This search covers 11 crystals of space group Cm. The target is a formation energy of −0.571 eV/atom, with a tolerance of 0.080 eV/atom, and I calculate the candidates singly with SevenNet-0 in SevenNet 0.13.0.

For each candidate, the mean nearest-neighbour distance from earlier calculations is listed below.

| candidate | mean nearest-neighbour distance (Å) |
|---|---|
| Al12SbAs2P9 | 2.39 |
| Al2In3As5 | 2.56 |
| AlGaIn2Sb4 | 2.75 |
| AlIn2N3 | 2.04 |
| AlIn5P6 | 2.51 |
| InTlBi2F8 | 2.33 |
| Sc3AlO6 | 1.98 |
| Si3Ge2 | 2.39 |
| Y2Al3BN6 | 1.84 |
| AlGa5Sb5P | 2.59 |
| In3Cu5O4 | 1.95 |

Among crystals of space group Cm, earlier results show that a larger mean nearest-neighbour distance mostly goes with a higher formation energy. I let this guide which candidate to try.

I started with AlIn5P6. Its formation energy comes out as −0.282 eV/atom. The value is above the target. I therefore chose Al12SbAs2P9, with its smaller mean nearest-neighbour distance of 2.39 Å, and got −0.569 eV/atom. This is the crystal I was looking for, so the search ends after two runs.